Looking for a target density of states near the Fermi level among crystals of space group Pmm2 that contain hydrogen

So we have 9 crystals of space group Pmm2 that contain hydrogen to pick from. Target density of states near the Fermi level: 0.203 states/eV per atom, tolerance 0.010 states/eV per atom. Calculations are PBEsol in GPAW 26.7.0, one crystal at a time. The table below shows the volume per atom for each candidate. We have these from earlier calculations.

| candidate | volume per atom (Å³) |
|---|---|
| LaGaTe2H2 | 20.3 |
| GaBiTe2H2 | 20.9 |
| TiHClO | 12.0 |
| GaInTe2H2 | 18.8 |
| V2SnPbH2 | 12.9 |
| ScGaTe2H2 | 17.5 |
| YGaH2S2 | 13.7 |
| ZrV2SnH2 | 12.0 |
| YGaTe2H2 | 18.9 |

Earlier results on crystals of space group Pmm2 that contain hydrogen tell us something. Volumes per atom and densities of states near the Fermi level mostly move in opposite directions there. A larger volume per atom points to a lower density of states near the Fermi level. That guides the search. The first run is YGaH2S2, and it gives 0.360 states/eV per atom. The value is too high, so we move to a larger volume per atom. We take ScGaTe2H2 (17.5 Å³) and get 0.208 states/eV per atom. So this is the crystal we were looking for.